I look for the biaxial strain in the (001) plane at which the Fermi velocity of InSb (I-4m2) comes to 11.800 ×10⁵ m/s, within 0.010 ×10⁵ m/s, using PBEsol in VASP. The available settings are -0.8, 0, +0.8 and +1.6 %, and I have no runs between them.

I start at -0.8 %, which gives 12.003 ×10⁵ m/s. At the extreme setting used first, the computed value is too high. The remaining settings lie on a single side, and 0 % is taken next. It gives 11.987 ×10⁵ m/s. The last step helped but not enough, so I go on to +0.8 %, which gives 11.915 ×10⁵ m/s. A straight line through the last two runs reaches the target at about +2.08 %. The nearest available setting is +1.6 %, which gives 11.796 ×10⁵ m/s. That is close enough to the target of 11.800 ×10⁵ m/s, and the search ends here.